## Picking a crystal by mean nearest-neighbour distance among crystals of two elements

We search 10 crystals of two elements for a mean nearest-neighbour distance of 1.775 Å, within 0.020 Å, using LDA calculations in SIESTA 5.4.2, one candidate after another.

Each candidate's mean atomic mass is given below. It does not need to be calculated:

```
candidate,mean atomic mass (u)
V3S2 (R32),43.39
CuI (R3m),95.22
MgO (P4/nmm),20.15
WB (Cmcm),97.33
MoN (rock salt),54.98
CuW (P4/nmm),123.69
RuW (P4/mmm),142.45
Li2O (Pn-3m),9.96
TaAs (P6_3/mmc),127.94
SiSn (R3m),73.40
```

In earlier results for crystals of two elements, crystals with a higher mean atomic mass mostly show a larger mean nearest-neighbour distance. That is the rule used here to select candidates.

First, TaAs is calculated, giving 2.513 Å. Too high. A lower mean atomic mass is needed, so MgO (20.15 u) is next, giving 1.974 Å. Since the result is too high, we pick a crystal with a lower mean atomic mass, namely Li2O (9.96 u), and get 1.788 Å. That is within the tolerance, so this crystal is the answer, found after three runs.